Goal: find the biaxial strain in the (010) plane at which MnCdSe2 (Cm) has a volume per atom of 26.174 Å³, give or take 0.040 Å³. Method: PBEsol in VASP 6.6.1. The settings we could run are -1.6, -0.8, 0, +0.8 and +1.6 %. Nothing in between was computed.

At 0 % the result is 25.840 Å³.
The value so far is too low. Since stretching a crystal usually gives it more volume, the next run goes to +0.8 %, which gives 26.019 Å³.
A linear estimate gives about +1.49 %. The closest available setting is +1.6 %, with 26.200 Å³.
This one is inside the tolerance, and the search ends with three runs.